## CaGeH2O4 (I-42d): finding the pressure that gives a target lattice parameter c

The question addressed by these LDA calculations in CP2K 2026.2 is at which pressure the lattice parameter c of CaGeH2O4 (I-42d) equals 6.1919 Å, within a tolerance of 0.0100 Å. Only the settings 0, 3, 6 and 9 GPa were available for the runs.

The first run, at 0 GPa, gives 6.3793 Å. At this point the result is too high. It is known that pressure usually shortens the lattice parameters. This points the search toward 3 GPa, where the value is 6.3072 Å. A straight line through the last two runs reaches the target at about 7.8 GPa. The nearest available setting is 9 GPa, which gives 6.1857 Å. The value is close enough to the target, and the search ends after three runs.